Finding a crystal with a target band gap among crystals that contain indium

Candidate by candidate, r2SCAN+D3(BJ) calculations in VASP test 16 crystals that contain indium for a band gap within 0.080 eV of 2.672 eV. All calculations start from crystal structures that PBEsol has already relaxed.

The following table gives the known mean atomic mass of each candidate.

```
candidate            mean atomic mass (u)
Al3InN4 (Pm-3m)                     31.47
AlGaInAs3 (Pmm2)                    72.72
AlGaIn2Sb3As (Amm2)                 95.82
In5As4P (R3m)                       90.48
GaInSb2 (R3m)                      107.02
Al4In6SbAs8P (P1)                   77.45
In2AsP (P-4m2)                      83.88
AlGaIn2As4 (P-42m)                  78.25
In2SbAs (P-4m2)                    106.58
Al2GaInSeS5 (Pm)                    47.78
Al2GaInSe2S4 (Pm)                   52.47
GaInP2 (P-4m2)                      61.62
AlGaInP3 (Imm2)                     50.74
InAlN2 (Pmc2_1)                     42.45
AlIn3N4 (Pm-3m)                     53.43
InAlN2 (P4/mmm)                     42.45
```

Earlier results for crystals that contain indium show that those with a higher mean atomic mass mostly have a smaller band gap. This trend guides the choice of candidates. The search starts with AlIn3N4. Its band gap is 1.099 eV. Too low. We turn to Al3InN4, whose mean atomic mass is lower at 31.47 u, and obtain 2.709 eV. This crystal fits the target, and the search finishes after two runs.